For GaIn2As2P (Cm), the strain along [001] under uniaxial stress giving a mean nearest-neighbour distance of 2.4775 Å within 0.0005 Å is located by calculations with PBEsol in VASP. Runs can be performed at -1, -0.5, 0, +0.5 and +1 %, and at no other setting.

At −1 %, the first run yields 2.4724 Å.

It is known that stretching a crystal usually moves its atoms apart. As the value was too low, the search moved to 0 %, and the result was 2.4778 Å. This is within the tolerance, and the search was stopped after two runs.